For CaSO4 (Cmcm), the question is which strain along [100] under uniaxial stress gives an effective hole mass of 2.900 mₑ within 0.030 mₑ. Each run is an LDA calculation in CP2K. The entries for this crystal cover -1.6, -0.8, 0, +0.8 and +1.6 % and no other settings.

The first run, at -0.8 %, gives 3.046 mₑ. Too high so far. A second run at -1.6 % fixes the direction and gives 2.919 mₑ. The result lies within the tolerance, and the search stops here.